The task is to find, among 9 crystals of space group R3m, one with a bulk modulus of 66 GPa, give or take 1 GPa. Each candidate is calculated in turn with PBEsol in VASP.

Each candidate's mean nearest-neighbour distance is already known from past calculations. The table gathers them in one place.

```
candidate	mean nearest-neighbour distance (Å)
MgPb3Te2Se2	3.00
Al2In3As4N	2.41
AlGa3Sb3As	2.58
Cd4HgS5	2.53
Y2CoAgBi2	2.74
Al2GaInSb4	2.68
MgZnTe2	2.67
AlGa2In2P5	2.39
Ga4In3P7	2.40
```

For crystals of space group R3m, the mean nearest-neighbour distance and the bulk modulus tend to move in opposite directions. Earlier results show that a larger mean nearest-neighbour distance mostly means a lower bulk modulus. The search follows that hint.

The first calculation is for Al2In3As4N. It yields 69 GPa. That is too high, so the next candidate should have a larger mean nearest-neighbour distance. The choice is AlGa3Sb3As, whose mean nearest-neighbour distance is 2.58 Å. It gives 56 GPa. The result falls short. We turn to a crystal with a smaller mean nearest-neighbour distance: Cd4HgS5, at 2.53 Å. Its result is 61 GPa. The search ends here without a match. Judging by the results so far and the rule that guided the search, the wanted crystal should have a mean nearest-neighbour distance between 2.41 Å and 2.53 Å. None of the untried candidates falls in that range. The closest result came from Al2In3As4N, with 69 GPa.